How the biaxial strain in the (0001) plane sets the density of Mn3SnN (R-3m)

Using PBE in VASP 6.6.1, we will search for the biaxial strain in the (0001) plane at which the density of Mn3SnN (R-3m) comes to 7.691 g/cm³, allowing a deviation of 0.008 g/cm³. Keep in mind that runs can only be done at the following settings: 0, +0.5, +1 and +1.5 %.

As a first run, we take +1.5 %. This gives 7.641 g/cm³. So far the value is too low. Since stretching a crystal usually lowers its density, the next setting should lie on the side this points to, so we try +1 %. It gives 7.696 g/cm³. With 7.696 g/cm³ at +1 %, we have reached the target. The search took two runs. If we interpolate between the runs, the setting for exactly 7.691 g/cm³ comes out at about +1.045 %.